For MgCu2Se2 (P-4m2), the strain along [100] under uniaxial stress was sought at which the volume per atom equalled 20.063 Å³ to within 0.004 Å³. The runs used PBE in Quantum ESPRESSO 7.5. Runs were possible only at the following settings: -0.5, 0, +0.5 and +1 %.

At +0.5 %, the first run gave 20.092 Å³. At this point the result was too high. It is known that stretching a crystal usually gives it more volume. The search therefore moved to -0.5 %, which gave 20.065 Å³. This was within the tolerance of the target, and the search ended after two runs.